The question here is at which biaxial strain in the (0001) plane the mean nearest-neighbour distance of Al2GaInN4 (P3m1) reaches 1.9370 Å, within 0.0010 Å. It is answered with PBE calculations in VASP. For this question the available runs cover -2, -1, 0, +1 and +2 % only.

The search begins at 0 %, where the result is 1.9425 Å. The value so far is too high, and since stretching a crystal usually moves its atoms apart, the next setting to try is -1 %, which gives 1.9366 Å. The value is close enough to the target of 1.9370 Å, which ends the search after two runs. If one interpolates between the runs, the point where the value is exactly 1.9370 Å lies near -0.93 %.